Finding the biaxial strain in the (001) plane at which HgGeSe2 (Pmn2_1) reaches a chosen strain normal to the plane

Here the aim is to adjust the biaxial strain in the (001) plane until the strain normal to the plane of HgGeSe2 (Pmn2_1) comes within 0.100 % of −0.489 %. Each run is a calculation with PBEsol in VASP 6.6.1. It should be kept in mind that runs are possible at -2.4, -1.2, +1.2 and +2.4 % and at no other settings.

At +2.4 %, the calculated value is −0.959 %. Our result is too low, and we use what is known to decide the next step. As a crystal that is stretched in a plane usually gets thinner across it, the appropriate setting is −1.2 %. With it we obtain 0.562 %. Assuming a straight line through the two most recent points, we expect the target at about +1.3 %. The run at +1.2 %, the nearest available setting, gives −0.509 %. This lies within the tolerance, and we stop the search at this point.